At which thickness of a film with (11-20) faces does the surface energy of Si3C (P3m1) reach 0.60 J/m², within 0.02 J/m²? We answer this with r2SCAN calculations in GPAW. The available runs cover 5.1, 6.7, 8.4 and 10.1 Å and no other settings.

The first run, at 5.1 Å, gives 1.06 J/m². An extreme setting gives the first value, and that value is too high. The search therefore continues on the one remaining side with 6.7 Å, which returns 0.76 J/m². Since the last step did not go far enough, the next run lies beyond it, at 8.4 Å, and gives 0.70 J/m². We keep the direction and extend the step to 10.1 Å. The result is 0.61 J/m². That is within the tolerance, which ends the search after four runs.